### Crystals of space group P2_1/c with a chosen minimum direct gap

The aim is to find, among 9 crystals of space group P2_1/c, a crystal whose minimum direct gap is 5.752 eV, to within 0.200 eV. Candidates are calculated one after the other using r2SCAN in the unnamed plane-wave code.

Here are the candidates together with their mean nearest-neighbour distance, as found in earlier calculations.

\begin{tabular}{lr}
\hline
candidate & mean nearest-neighbour distance (Å) \\
\hline
GeO2 & 1.736 \\
SiO2 & 1.608 \\
SnO2 & 1.979 \\
RbSeCF3 & 1.726 \\
ZrSiO4 & 1.821 \\
ZrSnO4 & 2.067 \\
CO2 & 1.365 \\
ScAl2InO6 & 1.835 \\
Ag2SO3 & 1.794 \\
\hline
\end{tabular}

In earlier results for crystals of space group P2_1/c, the ones with a larger mean nearest-neighbour distance mostly had a smaller minimum direct gap. This serves as a guide for the search. The first crystal calculated is SnO2. Its minimum direct gap is 1.210 eV. Since the result is below the target, a crystal with a smaller mean nearest-neighbour distance comes next. SiO2, at 1.608 Å, gives 6.455 eV. The last two results, joined by a straight line, suggest a mean nearest-neighbour distance of about 1.658 Å. Next is therefore RbSeCF3, at 1.726 Å, the nearest remaining candidate, giving 4.329 eV. After three runs, the search ends without a match. The results so far and the rule that guided the search point to a mean nearest-neighbour distance between 1.608 Å and 1.726 Å, but none of the untried candidates falls in that range. The closest result was that of SiO2, at 6.455 eV.